Here I looked for the biaxial strain in the (0001) plane that gives WMoSeS3 (P3m1) a minimum direct gap of 1.455 eV, allowing a deviation of 0.020 eV. All runs used PBE in Quantum ESPRESSO 7.5. For the crystal structures, a relaxation with another method, PBE+D3(BJ), was done first. Keep in mind that we can only run the calculations at -2.25, -1.5, -0.75 and 0 %, so the answer has to be one of those settings.

A first run at -1.5 % gives 1.342 eV.
That is too low, and one run alone does not tell which way to go, so the second run is at -2.25 %. It gives 1.449 eV.
At -2.25 % the result is 1.449 eV, which is within range of 1.455 eV. So the search ends here, after two runs.